We seek the pressure at which Sr2InCu3O7 (Pmmm) has a mean nearest-neighbour distance of 2.013 Å, to within 0.001 Å, and we use r2SCAN in the unnamed plane-wave code to find it. Our calculations admit no settings other than 0, 2, 4 and 8 GPa.

At 0 GPa, the starting point, the calculation yields 2.028 Å. The value so far is too high. Since pressure usually brings the atoms closer together, the next run moves to 4 GPa, which gives 2.013 Å. The result is close enough to the target of 2.013 Å, so no further run is needed.